Objective: find the strain along [110] under uniaxial stress at which the maximum zone-centre phonon frequency without LO shift of SiO2 (I-42d) reaches 1114 cm⁻¹ within 1 cm⁻¹. Each run is a PBEsol calculation in the unnamed plane-wave code. Runs are available only at the following settings: 0, +1, +2 and +3 %.

Starting at +2 %, the result is 1110 cm⁻¹. Result too low. To establish the direction, the next run is at +3 %: 1114 cm⁻¹. This is within the tolerance, and the search ends.